Determination of the pressure that gives MgZrF6 (Fm-3m) the required minimum direct gap

The pressure is varied until the minimum direct gap of MgZrF6 (Fm-3m) equals 7.10 eV to within 0.03 eV. Each run is a calculation with PBEsol in Quantum ESPRESSO. Prior to these calculations, all structures were relaxed with PBE. The set of admissible settings is restricted to 0, 5, 10 and 20 GPa.

An initial calculation at 0 GPa yields 6.73 eV. With the first run placed at the limit of the range and its value below the target, the choice of direction is fixed. The workflow proceeds to 5 GPa, for which the result is 6.93 eV. On a linear estimate from the last two runs, the target lies near 9.3 GPa. The closest setting available is 10 GPa, and the result there is 7.09 eV. The result matches the target within the tolerance, and the workflow stops after three runs.